Setting biaxial strain in the (0001) plane to reach a chosen density in GaInP2 (P3m1)

At which biaxial strain in the (0001) plane does the density of GaInP2 (P3m1) reach 4.67 g/cm³, within 0.02 g/cm³? This is determined here through PBEsol calculations in VASP. The runs were restricted to -2.4, -1.2, 0, +1.2 and +2.4 %, and no other settings can be evaluated.

The first run, at 0 %, gives 4.51 g/cm³.

At this stage the result is too low. It is known that stretching a crystal usually lowers its density. The search therefore moves to -2.4 %, where the value is 4.68 g/cm³. With this result inside the tolerance, the search stops.